The task is to find, among 9 films with (11-20) faces, one with an ionisation energy of 4.70 eV within 0.06 eV. The ionisation energy is calculated with PBE in CP2K 2026.2, candidate by candidate. All calculations use structures relaxed with PBEsol.

For each candidate, the band gap from earlier calculations is listed below.

| candidate | crystal structure | film | band gap (eV) |
|---|---|---|---|
| Sc2TeSeO(11-20) | R3m | 3.7 Å | 1.43 |
| LiTaO3(11-20) | R3c | 10.3 Å | 3.49 |
| ZnCd2Te2S(11-20) | P3m1 | 8.6 Å | 1.61 |
| CdPb3Te4(11-20) | R-3m | 11.2 Å | 0.56 |
| Al2GaInSb4(11-20) | R3m | 8.8 Å | 0.71 |
| AlAgS2(11-20) | P3m1 | 5.2 Å | 0.87 |
| K2ZnCdBi2(11-20) | P-6m2 | 9.6 Å | 0.63 |
| SrZnCdAs2(11-20) | P3m1 | 8.6 Å | 0.61 |
| CaAlInO4(11-20) | R3m | 6.8 Å | 2.13 |

Earlier results show that for films with (11-20) faces the band gap and the ionisation energy mostly rise together: a larger band gap, a higher ionisation energy. The choice follows this rule.

ZnCd2Te2S(11-20) comes first and gives 5.33 eV. Since the value is too high, we pick Al2GaInSb4(11-20), whose band gap is smaller at 0.71 eV. The result is 4.71 eV. With the target, 4.70 eV, met, this is the crystal sought. The search ends after two runs.